The search covers 11 crystals that contain germanium. Target: a minimum direct gap of 3.5 eV, within 0.2 eV. Each run is one HSE06 calculation in VASP for one candidate. These calculations start from structures relaxed with PBE.

The table below gives the mean atomic mass of all candidates. These values are known beforehand.

```
candidate           mean atomic mass (u)
ZnCdGe2O6 (R3)                     41.90
Si5GeSn2 (Pm)                      56.31
ZrHf2GeO8 (Cm)                     54.07
SiGe15 (P3m1)                      69.85
Si3Ge2C5 (P3m1)                    28.96
Si3GeO8 (C2)                       23.74
GeTe (R3m)                        100.11
Ti3Pt3SiGe2 (P3m1)                100.24
Si2GePbN4O2 (P1)                   42.40
Si3Ge2Sn (Imm2)                    58.04
SiGeSn3C3 (R3m)                    61.61
```

For crystals that contain germanium, a higher mean atomic mass mostly means a smaller minimum direct gap. We use this to choose the next candidate. First candidate: Si5GeSn2. Result: 1.0 eV. Below the target. Next candidate: Si3Ge2C5, with a lower mean atomic mass of 28.96 u. Result: 4.2 eV. From a straight line through the two most recent points, a mean atomic mass of about 34.94 u is expected to meet the target. Among those left, ZnCdGe2O6 (41.90 u) is nearest, and its result is 3.5 eV. So the search ends with this crystal, close enough to 3.5 eV.